Among 10 point defects in crystals that contain germanium, we searched for one with a gap between filled and empty levels of 0.31 eV, within 0.02 eV, calculating the gap between filled and empty levels with PBEsol in the unnamed plane-wave code for one candidate at a time.

The distance to the site's neighbours of each candidate, known from earlier calculations, is listed below.

| candidate | crystal structure | defect | mean distance to neighbours (Å) |
|---|---|---|---|
| SiGe3O8 | C2 | Al-doped, cell of 24 atoms | 1.7520 |
| GeSe | – | 12.5% Tl, sheet | 3.0529 |
| Si3Ge | Cm | Ga-doped, cell of 24 atoms | 2.3963 |
| MgTiGeO5 | Amm2 | Au-doped, cell of 48 atoms | 2.2971 |
| SiGe3 | Pmn2_1 | In-doped, cell of 32 atoms | 2.5672 |
| Si2Ge3SnN8 | Pm | V-doped, cell of 42 atoms | 1.9240 |
| CdAg2GeTe4 | I-42m | Sn-doped, cell of 32 atoms | 2.7817 |
| Si7Ge | Cm | 2.38% Al | 2.4277 |
| TiSiGeSnO8 | Imm2 | P-doped, cell of 36 atoms | 2.2767 |
| MgGeP2 | I-42d | Si-doped, cell of 40 atoms | 2.2513 |

For point defects in crystals that contain germanium, earlier results indicated that the gap between filled and empty levels was mostly smaller when the distance to the site's neighbours was larger. The choice of candidates followed this trend.

The search started with Si-doped MgGeP2 and obtained 1.29 eV. The result exceeded the target, so a candidate with a larger distance to the site's neighbours was calculated next. For GeSe with 12.5% Tl, with 3.0529 Å, the result was 0.00 eV. Drawing a straight line through the last two results gave an estimated distance to the site's neighbours of about 2.8603 Å. The closest remaining candidate was Sn-doped CdAg2GeTe4, with 2.7817 Å, which gave 0.00 eV. The result fell short of the target, so a candidate with a smaller distance to the site's neighbours was calculated next. For In-doped SiGe3, with 2.5672 Å, the result was 0.00 eV. As the result was too low, Au-doped MgTiGeO5 followed, with a smaller distance to the site's neighbours of 2.2971 Å. It gave 0.30 eV. This value fell within the tolerance, so the crystal was accepted and the search was concluded.